### The strain along [001] under uniaxial stress at which IrO2 (rutile) reaches a target density

We want to find the strain along [001] under uniaxial stress at which the density of IrO2 (rutile) reaches 11.46 g/cm³, within 0.01 g/cm³. We answer this with calculations using PET-OMat-S in UPET 0.3.1. Only the following settings are possible for the runs: -4.5, -3, -1.5 and 0 %.

The first run is at 0 %. It gives 11.31 g/cm³. It is known that stretching a crystal usually lowers its density. The current value is too low, so the next setting was -3 %. This run gave 11.40 g/cm³. A straight line through the last two runs reaches the target at about -5.0 %. The nearest setting we can use is -4.5 %. It gives 11.45 g/cm³. So the target of 11.46 g/cm³ is met within the tolerance. It took three runs.